### Selecting one of the crystals of space group Pm by its formation energy

The question here is which of 8 crystals of space group Pm has a formation energy of −1.2555 eV/atom, to within 0.0500 eV/atom. I calculated the formation energy of the candidates one after another with PBEsol, using VASP.

The following table gives the previously calculated mean nearest-neighbour distance for each candidate.

| candidate | mean nearest-neighbour distance (Å) |
|---|---|
| Al4Ga2As3P3 | 2.386 |
| Na2TaNbO6 | 2.045 |
| BaCaSb4 | 3.088 |
| Au2PTe3I2 | 2.753 |
| MgZnGe2Te6 | 2.772 |
| Ni8Si7Ge | 2.273 |
| Pt3IrSi3Ge | 2.415 |
| Al2Ga2Bi3Sb | 2.836 |

Within crystals of space group Pm, earlier calculations show that the formation energy mostly rises together with the mean nearest-neighbour distance, such that a larger mean nearest-neighbour distance means a higher formation energy. The search followed this trend. I started the search with Au2PTe3I2, whose formation energy came out as −0.1104 eV/atom. The result lies above the target, which calls for a smaller mean nearest-neighbour distance. I took Ni8Si7Ge, at 2.273 Å, and its calculation gave −0.5593 eV/atom. The value exceeds the target. I therefore chose a candidate with a smaller mean nearest-neighbour distance, namely Na2TaNbO6 (2.045 Å), and obtained −2.6510 eV/atom. After three runs, the search ends without a match. The results so far, together with the rule that guided the search, place the wanted crystal at a mean nearest-neighbour distance between 2.045 Å and 2.273 Å, yet none of the untried candidates falls in that interval. The closest value I obtained was −0.5593 eV/atom, for Ni8Si7Ge.